**Among films with (11-20) faces, one crystal with the wanted surface energy**

Here, 10 films with (11-20) faces are candidates for a surface energy of 0.819 J/m², with a tolerance of 0.090 J/m². Their surface energies are calculated singly with r2SCAN, run in VASP 6.6.1, until one fits.

Each candidate's mean nearest-neighbour distance is known from earlier work of this kind and is shown in the following table.

| candidate | crystal structure | film | mean nearest-neighbour distance (Å) |
|---|---|---|---|
| TaNbN2(11-20) | P-6m2 | 4.4 Å | 2.10 |
| MgTe(11-20) | wurtzite | 9.2 Å | 2.74 |
| SrAgAs(11-20) | P6_3/mmc | 6.7 Å | 2.75 |
| WMoN2(11-20) | P-6m2 | 8.5 Å | 2.11 |
| TiSi3C4(11-20) | P3m1 | 4.7 Å | 1.83 |
| Hg2TeS(11-20) | R3m | 8.8 Å | 2.57 |
| MgS2(11-20) | R-3m | 9.8 Å | 2.23 |
| Ge3Sn2C(11-20) | P3m1 | 7.9 Å | 2.28 |
| Ba2N(11-20) | R-3m | 11.8 Å | 2.54 |
| AlBPN(11-20) | P3m1 | 9.5 Å | 1.72 |

Previous results for films with (11-20) faces reveal that the mean nearest-neighbour distance and the surface energy tend to move in opposite directions, those with a larger mean nearest-neighbour distance mostly having a lower surface energy. This helps to narrow the search. The first candidate is TiSi3C4(11-20), whose surface energy comes out as 2.608 J/m². The last result lies above the target, which points to a crystal with a larger mean nearest-neighbour distance. Ba2N(11-20), at 2.54 Å, produces 0.269 J/m². The target should lie near a mean nearest-neighbour distance of 2.37 Å, by a straight line through the last two results. Ge3Sn2C(11-20) has 2.28 Å, the nearest value left. The calculation gives 0.762 J/m². This crystal is therefore the one sought, and the search ends here.